### Finding the share of C replaced by B that gives Ti2Ta2NbC5 (C2/m) a set lattice parameter c

Quantum ESPRESSO 7.5 calculations with PBE guide the search. The target is a lattice parameter c of 7.663 Å for Ti2Ta2NbC5 (C2/m), within 0.003 Å. We vary the share of C replaced by B. The runs exist for 0, 6.67, 10 and 20 %, and for no other settings.

At 20 % the calculation gives 7.714 Å.

The first run used a setting at one end of the range and gave a value that is too high. Only settings on one side remain. The next run therefore uses 6.67 %, which gives 7.675 Å.

We draw a straight line through the last two results. It hits the target near 2.6 %. We run at 0 %, the closest setting, and get 7.663 Å.

This meets the target of 7.663 Å. The search ends.